# Minimum direct gap of AlAs (wurtzite) versus thickness of a film with (10-10) faces: search for a target value

Target: a minimum direct gap of 1.46 eV for AlAs (wurtzite), within 0.03 eV. The thickness of a film with (10-10) faces is varied, and each run is calculated with LDA in Quantum ESPRESSO 7.5. The underlying structures come from a prior relaxation with PBE. Calculations are available only at 3.5, 7, 10.5 and 14 Å.

At 7 Å, the first run yields 1.59 eV. This lies above the target. To find the direction, a second run is made at 14 Å, which gives 1.48 eV. This is within tolerance of the target, 1.46 eV, and the search ends after two runs.